Using PBE in the unnamed plane-wave code, I looked for the biaxial strain in the (0001) plane that brings the density of Ni2CuSn (P3m1) to 9.56 g/cm³, to within 0.02 g/cm³. I should say that runs are possible at -4.5, -3, -1.5 and 0 % and at nothing in between.

At 0 %, the first calculation gave 9.22 g/cm³.
The value so far is too low. Since stretching a crystal usually lowers its density, the next setting belongs on the side that corrects this, so I tried -1.5 %, which gives 9.40 g/cm³.
A linear estimate from the last two runs gives about -2.8 %. The next run was therefore at -3 %, the nearest available setting, with a result of 9.55 g/cm³.
That meets the target within the tolerance, so there was no need to go further. In all, the search used three runs.